We search for the pressure that brings the lattice parameter a of ZrIn2PbO6 (R32) to 5.7772 Å, with a tolerance of 0.0020 Å. Each run uses r2SCAN in VASP. The calculations can be set up for the following settings and no others: 0, 1.5, 3 and 4.5 GPa.

We start at 0 GPa and obtain 5.7938 Å. The value so far is too high. Since pressure usually shortens the lattice parameters, the next run uses 1.5 GPa. It gives 5.7815 Å. The direction was right, the step too short. Going further to 3 GPa gives 5.7698 Å. The search ends without a setting inside the tolerance. The results for 1.5 GPa and 3 GPa, which are neighbours, enclose the target of 5.7772 Å. Of these, 1.5 GPa comes closest with 5.7815 Å. Drawing a straight line between them gives about 2.1 GPa for the target.